## How the biaxial strain in the (0001) plane sets the volume per atom of AlSb (wurtzite)

The aim here is to find the biaxial strain in the (0001) plane at which AlSb (wurtzite) has a volume per atom of 29.8 Å³, give or take 0.1 Å³, using calculations with LDA in VASP. The calculations can only be run at a fixed set of settings, however: 0, +0.75, +1.5 and +2.25 %.

The opening run is made at 0 % and returns 28.8 Å³. So far the value is too low. Since stretching a crystal usually gives it more volume, the next setting to try is +1.5 %, which gives 29.4 Å³. A straight line through the last two runs reaches the target at about +2.50 %. The nearest available setting is +2.25 %, which gives 29.8 Å³. This falls within the tolerance of the target, and the search ends after three runs.